### Reaching a chosen density in W2MoSi6 (C222) by adjusting the pressure

For W2MoSi6 (C222), the pressure giving a density of 8.96 g/cm³ within 0.03 g/cm³ is sought through PBEsol calculations in GPAW 26.7.0. The accessible settings are limited to 0, 4, 8, 12 and 16 GPa.

We start at 0 GPa and obtain 8.75 g/cm³.

The value so far is too low. Since pressure raises the density, the next run uses 8 GPa and gives 9.04 g/cm³.

Following a straight line through the latest pair of runs points to roughly 5.8 GPa. The calculation at 4 GPa returns 8.90 g/cm³.

Although the target of 8.96 g/cm³ falls between the results for 4 GPa and 8 GPa, neither neighbouring setting is within the tolerance. The nearest result, 8.90 g/cm³, comes from 4 GPa. Interpolating linearly gives an estimate of about 5.7 GPa.